For ZrHfTi2O8 (C222), we search for the biaxial strain in the (100) plane that gives a density of 5.280 g/cm³ within 0.009 g/cm³. The runs use PBE in VASP 6.6.1. Calculations are available only at -2, -1, 0, +1 and +2 %.

At 0 %, the result is 5.238 g/cm³.

The current result is too low. It is known that stretching a crystal usually lowers its density. The search therefore moves to -1 %, which gives 5.282 g/cm³. The target is reached at -1 %, with 5.282 g/cm³. In total, we made two runs.